The goal is a minimum direct gap of 0.98 eV, within 0.08 eV. The candidates are 12 films with (11-20) faces that contain selenium. We calculate them one after the other with PBE, using VASP 6.6.1. The table below shows the mean nearest-neighbour distance for each candidate. These values come from earlier calculations.

| candidate | crystal structure | film | mean nearest-neighbour distance (Å) |
|---|---|---|---|
| Zn3Cd2SeS4(11-20) | R3m | 6.0 Å | 2.3774 |
| Sn3Te2Se(11-20) | P-3m1 | 8.9 Å | 2.9002 |
| ZnHg2SeS2(11-20) | P3m1 | 6.2 Å | 2.4526 |
| Sn2Pb3Se3S2(11-20) | R-3m | 6.4 Å | 2.7296 |
| Cd2TeSe(11-20) | P3m1 | 6.8 Å | 2.6837 |
| HgSe(11-20) | wurtzite | 6.6 Å | 2.6491 |
| Zn4CdSeS4(11-20) | R3m | 5.9 Å | 2.3398 |
| InAuTeSe(11-20) | R3m | 6.8 Å | 2.6517 |
| Zn5Se4S(11-20) | R3m | 6.0 Å | 2.3946 |
| GeSnTeSe(11-20) | R3m | 8.5 Å | 2.7163 |
| MgZnSeS(11-20) | P3m1 | 8.1 Å | 2.3847 |
| ZnCdTeSe(11-20) | R3m | 4.4 Å | 2.5137 |

This rule holds for films with (11-20) faces that contain selenium in earlier results: if the mean nearest-neighbour distance is larger, the minimum direct gap is mostly smaller. It guides the search. The first candidate is Sn2Pb3Se3S2(11-20). The calculation gives 0.29 eV. Too low. We move to a smaller mean nearest-neighbour distance and choose ZnCdTeSe(11-20), whose mean nearest-neighbour distance is 2.5137 Å. The result is 2.04 eV. A linear estimate from the last two results gives a mean nearest-neighbour distance of about 2.6445 Å. Among the crystals left, HgSe(11-20) is nearest, at 2.6491 Å. It gives 1.02 eV. The search ends here, after three runs. This is the crystal we looked for.